The aim is a density of 6.806 g/cm³ for RbErO2 (R-3m), within 0.020 g/cm³. The biaxial strain in the (001) plane required is searched for with PET-OMat-S in UPET. No settings other than -1, 0, +1 and +2 % were considered in the runs.

The first calculation, at 0 %, results in 6.918 g/cm³. The result is too high, and stretching a crystal usually lowers its density. The next setting is therefore +2 %, for which 6.704 g/cm³ is obtained.

The target is estimated at about +1.0 % by a straight line through the last two points. A run at +1 %, the nearest available setting, gives 6.810 g/cm³. This result lies within the tolerance, so no further runs are made.